Biaxial strain in the (001) plane as a route to a target volume per atom in TiWSi4 (Amm2)

The aim is to find the biaxial strain in the (001) plane at which TiWSi4 (Amm2) has a volume per atom of 13.81 Å³, within 0.01 Å³. Each run is a PBE calculation in CP2K 2026.2. Only -3.6, -2.4, -1.2 and 0 % are possible as settings for the runs.

At 0 %, the first value is 14.11 Å³. The current result is too high, and stretching a crystal usually gives it more volume. The search therefore continues with -1.2 %, which gives 13.94 Å³.

Drawing a straight line through the last two results puts the target near -2.1 %. The next run is at -2.4 %, the nearest setting available, and gives 13.84 Å³. The target is still ahead in the same direction. The next run is at -3.6 %. It gives 13.81 Å³. That meets the target within the tolerance, so the search finishes with four runs.